# Search over pressure for a target volume per atom in CdPbSe2 (P4mm)

Goal: a volume per atom of 26.7 Å³ (within 0.2 Å³) for CdPbSe2 (P4mm), reached by changing the pressure. Calculations were done with r2SCAN+rVV10 in VASP. Runs were only possible at 0, 1, 2 and 4 GPa.

A first run was made at 2 GPa and gave 26.0 Å³. Because pressure lowers the volume per atom and the last result was too low, the next setting followed directly: 1 GPa. Its run gave 26.8 Å³. The value was within the tolerance, so we stopped after two runs. Between the runs, interpolation placed exactly 26.7 Å³ at about 1.13 GPa.